I looked for the biaxial strain in the (001) plane at which ZnCdSeS (Pmm2) has a maximum zone-centre phonon frequency without LO shift of 259.2 cm⁻¹, within 0.7 cm⁻¹. The runs used PBE in VASP. Keep in mind that the settings are limited to -3, -2, -1 and 0 %.

First I tried -3 %. The result was 268.9 cm⁻¹. My first run was at an end of the range. The value came out too high. That leaves settings on one side only, so I moved to -1 %. It gives 259.5 cm⁻¹. This lies within the tolerance of the target. The search took two runs.